Matching a target formation energy within crystals of space group Immm

This section searches 11 crystals of space group Immm for a formation energy of -0.63 eV/atom, with a tolerance of 0.05 eV/atom. The formation energy is calculated for each candidate in turn, with PBEsol in the unnamed plane-wave code. For each candidate, the mean atomic mass is already known:

| candidate | mean atomic mass (u) |
|---|---|
| La3Au4Sn4 | 153 |
| InAs | 95 |
| Mg2SnTe3 | 92 |
| Sc3Ga2N5 | 34 |
| Ti2NbVO8 | 31 |
| Na3Ag2Cl5 | 46 |
| Sc3Al2N5 | 26 |
| NbVRu2O8 | 39 |
| Li9BiSb2 | 43 |
| NaLiCu2Se2 | 52 |
| Sc3In2N5 | 43 |

Among crystals of space group Immm, a higher mean atomic mass has mostly gone with a higher formation energy in earlier results, and the search uses this as a guide.

The calculation for NbVRu2O8, the first candidate, gives -1.82 eV/atom. Too low, so InAs is tried next, with a higher mean atomic mass of 95 u. Its result is -0.06 eV/atom. On a straight line through the two latest results, the target corresponds to a mean atomic mass near 77 u. Next is Mg2SnTe3, the closest of those left at 92 u. It gives -0.63 eV/atom. With this result the target is met, and the search among the crystals is complete.